Here we search for one setting. What pressure brings the volume per atom of Mg3PbS4 (R3m) to 23.1 Å³? We accept any result within 0.1 Å³. The runs use UPET with PET-MAD-S 1.6+D3(BJ). Our choice is limited to 0, 1.5, 3, 4.5 and 6 GPa. Any other setting is outside what we can compute.

We start at 1.5 GPa. The result is 24.2 Å³. So far the value is too high. Since pressure lowers the volume per atom, the search moves to 3 GPa. That run gives 23.6 Å³. A linear estimate gives about 4.3 GPa. We pick 4.5 GPa, the closest available setting. The run gives 23.1 Å³. The result lies within the tolerance. The search is over after three runs.

All runs are collected in the following table. They appear in the order in which they were done.

| pressure (GPa) | volume per atom (Å³) |
|---|---|
| 1.5 | 24.2 |
| 3 | 23.6 |
| 4.5 | 23.1 |